The aim is to find the share of Zn replaced by Cd at which the formation energy of MgZn3O4 (Pm) reaches −1.71 eV/atom, within 0.02 eV/atom. This is determined by calculations with MACE-MPA-0+D3(BJ) in MACE. Only the settings 0, 16.7, 50, 83.3 and 100 % can be used for the runs.

At 83.3 %, the first calculation yielded −1.60 eV/atom.

Being above the target, this value calls for a second run to show which way to go. At 50 %, −1.70 eV/atom was obtained. With this result inside the tolerance, the search was concluded after two runs.